Question: at which biaxial strain in the (0001) plane does the volume per atom of MoSnS4 (P-6m2) reach 19.131 Å³, within 0.070 Å³? Calculations with vdW-DF-C09 in SIESTA are used to answer it. Only the following settings can be checked: -2.4, -1.2, 0, +1.2 and +2.4 %.

The first run, at 0 %, gives 19.508 Å³.

At this stage the value is too high. Given that stretching a crystal usually gives it more volume, -1.2 % is the setting to try. It returns 19.144 Å³. This lies within tolerance of the target of 19.131 Å³, and the search ends after two runs.